We used SIESTA with PW91 to work out which pressure gave Mo2SiGe3 (Pm) a lattice parameter a of 6.2729 Å, allowing 0.0100 Å either way. Only the settings 0, 5, 10 and 15 GPa are admissible for the calculations.

We started at 0 GPa and got 6.3653 Å. At this point the value was too high. We knew that pressure usually shortens the lattice parameters, so we moved to 10 GPa, which gave 6.2418 Å.

With the target caught between the runs at 0 GPa and 10 GPa, the next step was 5 GPa, between them. The result was 6.3007 Å. In the end no setting worked. The target of 6.2729 Å lay between the results for 5 GPa and 10 GPa, which were neighbours, but neither result fell within the tolerance. The closer one was 5 GPa, with 6.3007 Å. A straight line between the two results reached the target at about 7.4 GPa.